Among 14 crystals of two elements, a refractive index of 1.661, within 0.080, is sought. Each candidate is calculated in turn with PBE+D3(BJ) in the unnamed plane-wave code. The table gives the minimum direct gap of every candidate from earlier calculations.

| candidate | structure | minimum direct gap (eV) |
|---|---|---|
| MgCl2 | R-3m | 5.561 |
| V2O5 | Pmmn | 2.115 |
| HfS2 | CdI2 type | 1.789 |
| GaS | P6_3mc | 1.626 |
| WSe2 | P6_3/mmc | 1.566 |
| MoSe2 | P6_3/mmc | 1.460 |
| ZnCl2 | R-3m | 4.298 |
| KF | rock salt | 6.172 |
| ZrCl4 | C2/c | 3.500 |
| AsCl5 | P2_1/c | 1.473 |
| CdCl2 | CdI2 type | 3.656 |
| PCl5 | P2_1/c | 2.403 |
| CdCl2 | P-4m2 | 2.982 |
| SbI3 | R-3 | 2.020 |

Within crystals of two elements, earlier results show minimum direct gap and refractive index mostly moving in opposite directions, a larger minimum direct gap with a lower refractive index. This guides the search. V2O5 is calculated first and gives 2.328. This is too high, so the next candidate has a larger minimum direct gap: ZrCl4, with 3.500 eV. It gives 1.838. Following a linear estimate, the target should lie at a minimum direct gap of about 4.000 eV. No remaining crystal is closer to this than ZnCl2, at 4.298 eV. Its result is 1.887. The result for ZnCl2 moved away from the target, against the rule of thumb, so minimum direct gap is not all that counts. A value above the target calls for a larger minimum direct gap. The choice is MgCl2, whose minimum direct gap is 5.561 eV, and its result is 1.697. This meets the target within the tolerance, so the search ends here with this crystal.